The aim is to find the biaxial strain in the (10-10) plane at which the volume per atom of Ru (hcp) reaches 13.435 Å³, within 0.020 Å³. This is determined by calculations with EAM in LAMMPS 22 Jul 2025. Runs can be performed at -2.4, -1.6, -0.8 and 0 %, and at no other setting.

Run 1 is made at 0 % and gives 13.581 Å³. It is known that stretching a crystal usually gives it more volume. As the value was too high, the search moved to -1.6 %, and the result was 13.388 Å³. Since the results at -1.6 % and 0 % bracket the target, a run is made at -0.8 %, which lies between them. It gives 13.467 Å³. The search ends without a match. The settings -1.6 % and -0.8 % are adjacent, and their results bracket the target of 13.435 Å³, yet both fall outside the tolerance. The closest result, 13.467 Å³, belongs to -0.8 %. A straight line between the two results meets the target at approximately -1.12 %.